The target is an electron affinity of 5.095 eV for Bi2TeSe2 (single layer), with a tolerance of 0.020 eV. The biaxial strain in its plane is varied, and each setting is calculated with LDA in VASP. Only the values -1.6, -0.8, 0, +0.8 and +1.6 % can be sampled in the calculations.

The starting point is 0 %. It gives 5.000 eV. This is too low. One run does not show which way to go, so a second run is made at -0.8 %. It gives 4.895 eV. From a straight line through the last two points, the target lies at about +0.72 %. The run at +0.8 % gives 5.101 eV. This value is close enough to the target. The search is complete after three runs.